## Dependence of the volume per atom of ZrO2 (P4_2/nmc) on biaxial strain in the (001) plane

This search determines the biaxial strain in the (001) plane that brings the volume per atom of ZrO2 (P4_2/nmc) to 11.8 Å³ (tolerance 0.1 Å³). Each run is a PBE calculation in VASP. Runs are available only at -1.5, 0, +1.5 and +3 %.

Run 1 at 0 %: 11.6 Å³. The current value is too low, and stretching a crystal usually gives it more volume. This points to +3 % as the next setting. It gives 12.1 Å³. From the last two runs, a straight line places the target at roughly +1.2 %, so the nearest available setting, +1.5 %, is run next and gives 11.8 Å³. This is within the tolerance, and the search ends.

The complete set of runs, in the order they were made, appears in the table below.

```
strain (%)  volume per atom (Å³)
0                           11.6
3                           12.1
1.5                         11.8
```